Using RPBE in SIESTA 5.4.2, we calculate the ionisation energy of 12 films with (110) faces one by one until we find a value within 0.200 eV of 5.364 eV. The structures used here were first relaxed with PBEsol. The tabulated values were then calculated on those fixed structures.

From earlier calculations, the band gap of each candidate is already known:

\begin{tabular}{lrrr}
\hline
candidate & crystal structure & film & band gap (eV) \\
\hline
YSc2N3(110) & I4/mmm & 4.6 Å & 0.375 \\
AlN(110) & zinc blende & 10.8 Å & 2.655 \\
ZrHfO4(110) & I4\_1/a & 5.4 Å & 2.901 \\
TiO2(110) & C2/m & 7.1 Å & 2.843 \\
Si3Ge2(110) & C2/m & 7.7 Å, H-capped & 1.605 \\
BaZnF4(110) & Cmc2\_1 & 4.0 Å & 5.682 \\
ScN(110) & rock salt & 6.3 Å & 0.941 \\
SiO2(110) & – & 9 Å, O at the surface & 3.427 \\
ScPO4(110) & I4\_1/amd & 7.0 Å & 4.112 \\
ReMoTe2S2(110) & Imm2 & 10.0 Å & 0.199 \\
BN(110) & zinc blende & 19.1 Å & 2.569 \\
CuBr(110) & zinc blende & 7.9 Å & 1.569 \\
\hline
\end{tabular}

Among films with (110) faces, a larger band gap has mostly gone with a higher ionisation energy in earlier results, and this guides which candidate to try next.

Starting with BN(110), we obtain 6.576 eV. Since the value is too high, the next choice is CuBr(110), whose band gap of 1.569 eV is smaller. It yields 5.317 eV. That result is within the tolerance, so this crystal is the one sought.